This section asks which strain along [010] under uniaxial stress gives NiPtSiGe (Pmn2_1) a density of 10.387 g/cm³, within 0.006 g/cm³, and answers it with PBEsol calculations in VASP 6.6.1. Calculations can be done at -3, -1.5, 0, +1.5 and +3 % and at no other setting.

A first calculation at -3 % yields 10.509 g/cm³. It is known that stretching a crystal usually lowers its density. With the current value too high, the search continues at 0 %, which yields 10.447 g/cm³. A straight line through the two latest results crosses the target near +2.9 %. The closest available setting is +3 %, and it yields 10.385 g/cm³. This is within the tolerance, and the search ends.